Here, 10 films that contain aluminium are candidates, and the task is to find one whose ionisation energy is 5.80 eV, within 0.02 eV. Ionisation energy is calculated for each in turn with PBE in SIESTA 5.4.2. All calculations start from structures relaxed with PBEsol. The table below lists the band gap of each candidate, taken from earlier calculations.

| candidate | crystal structure | film | band gap (eV) |
|---|---|---|---|
| AlGaO3(110) | C2/m | 11.6 Å | 1.945 |
| AlGaAsP(010) | Pmc2_1 | 13.6 Å | 1.049 |
| AlBP2(010) | Cm | 6.6 Å | 0.873 |
| AlIn4Sb2P3(010) | R3m | 6.4 Å | 0.431 |
| Al2GaAsP2(11-20) | P3m1 | 7.8 Å | 1.217 |
| AlGa2P3(100) | Imm2 | 5.8 Å | 0.412 |
| Al5Ga2In3N10(11-20) | – | 8 Å, Ga at the surface | 1.385 |
| YAl2InN4(11-20) | R3m | 6.3 Å | 0.550 |
| AlInAs2(11-20) | R3m | 6.2 Å | 0.417 |
| GaAlAs2(11-20) | – | 8 Å, As at the surface | 1.121 |

Among films that contain aluminium, a larger band gap has mostly gone with a higher ionisation energy in earlier results. The search uses this as a guide. For the first candidate, AlGaAsP(010), the result is 5.01 eV. Too low. Next comes Al5Ga2In3N10(11-20), whose band gap is larger at 1.385 eV, and it gives 5.49 eV. AlGaO3(110) follows, as its band gap of 1.945 eV is larger and the last result was too low. The result is 5.81 eV. This is within the tolerance of the target, so this crystal is the one sought.